## Searching crystals of space group I-42d that contain selenium for a target band gap

Using r2SCAN in GPAW, we calculate the band gap of 9 crystals of space group I-42d that contain selenium one at a time until one lies within 0.08 eV of 0.82 eV. All structures had been relaxed beforehand with PBEsol. For guidance we use the mean atomic mass, which is known for all candidates:

```
candidate  mean atomic mass (u)
AlAgSe2                    73.2
LiGaSe2                    58.7
KGaSe2                     66.7
CuAsSe2                    74.1
NaGaSe2                    62.7
GaAgSe2                    83.9
InAgSe2                    95.2
TlCuSe2                   106.5
AlCuSe2                    62.1
```

Among crystals of space group I-42d that contain selenium, a higher mean atomic mass has mostly gone with a smaller band gap in earlier results. The search uses this to choose candidates.

For AlAgSe2, the first candidate, the calculation gives 1.71 eV. The result exceeds the target. We pick a crystal with a higher mean atomic mass, GaAgSe2 at 83.9 u, and obtain 0.77 eV. This is the crystal the search was looking for.